Share of S replaced by P required for a given lattice parameter a of TaAgS3 (Cmcm)

For TaAgS3 (Cmcm), the share of S replaced by P is varied until the lattice parameter a equals 3.272 Å within 0.003 Å. Each run uses PET-OMAD-S in UPET. For this search, runs are limited to 0, 5.56, 8.33 and 16.67 %.

The search starts at 5.56 %, which gives 3.325 Å. Too high. A second run at 16.67 % is needed to see which way the value moves. It gives 3.272 Å. This meets the target of 3.272 Å within the tolerance, and the search is complete after two runs.